Which of 16 crystals of space group I-4m2 has a maximum zone-centre phonon frequency without LO shift of 994.78 cm⁻¹, within 30.00 cm⁻¹? The maximum zone-centre phonon frequency without LO shift is calculated for one candidate at a time with PBEsol in VASP 6.6.1. Earlier calculations give the following volumes per atom for the candidates.

```
candidate  volume per atom (Å³)
Al2InSbN2                  17.0
Al2BAs2P                   18.9
CaLiGaP2                   18.0
AlCuPt2                    13.9
NaLiZnS2                   18.3
LiZnInS2                   19.6
NbMnO4                     11.9
Hf2SiPbO8                  12.2
Al2BAsP2                   18.0
Al3Ga2As5                  22.8
AlGa2As3                   22.8
Hg5SeS4                    26.2
ZrHfSi2O8                  10.8
Al2GaP3                    20.4
In2BP3                     20.1
ZrHf2TiN4                  11.0
```

Candidates are selected according to a trend among crystals of space group I-4m2: earlier results show that a larger volume per atom mostly goes with a lower maximum zone-centre phonon frequency without LO shift.

For NaLiZnS2, the first candidate, the maximum zone-centre phonon frequency without LO shift comes out as 450.15 cm⁻¹.

Too low, so the search turns to a smaller volume per atom, choosing ZrHfSi2O8 (10.8 Å³), which gives 1008.11 cm⁻¹.

This meets the target of 994.78 cm⁻¹ within the tolerance, so the crystal is the one looked for.